### Finding the shear strain between [001] and [010] that gives VMo3SeS7 (Cm) a target mean nearest-neighbour distance

For VMo3SeS7 (Cm), the shear strain between [001] and [010] is varied until the mean nearest-neighbour distance comes to 2.377 Å within 0.001 Å. Runs use the unnamed code with PBE+D3(BJ). Only the settings 0, +1.12, +2.25 and +3.38 % are available for runs.

The first run, at 0 %, gives 2.383 Å.

Result of the first run, at the edge of the range: too high. The search therefore moves to the only side left and runs +1.12 %, obtaining 2.380 Å.

The linear estimate from the last two runs is about +2.2 %. The next run uses the nearest available setting, +2.25 %, and gives 2.377 Å.

This meets the target 2.377 Å within the tolerance. The search ends here, after three runs.